Crystals of space group Pm with a chosen band gap

Using VASP with PBE+rVV10L, the band gap is calculated for one of 10 crystals of space group Pm after another, until one comes within 0.080 eV of 2.034 eV. Each crystal structure had first been relaxed with PBEsol, and these calculations build on that.

The mean atomic mass of each candidate is already known and listed below.

| candidate | mean atomic mass (u) |
|---|---|
| TiWMo2Ge8 | 83.7 |
| Ta3NbO10 | 56.8 |
| TiW3Ge8 | 98.4 |
| Ni2Pt2Si3Ge | 83.1 |
| TiW2MoGe8 | 91.0 |
| Si3Ge3N8 | 29.6 |
| Mg4TeSe2S | 51.9 |
| Hf3Ge3N8 | 61.8 |
| NiAg4PdSn2 | 104.3 |
| Zn4TeSe2S | 72.4 |

Among crystals of space group Pm, a higher mean atomic mass has mostly gone with a smaller band gap in earlier results. That is a useful guide for picking the next candidate. The first crystal calculated is TiW2MoGe8. Its band gap is 0.000 eV. That is below the target. Next comes Mg4TeSe2S, with a lower mean atomic mass of 51.9 u, and it gives 1.969 eV. So this is the crystal in question, and the search stops after two runs.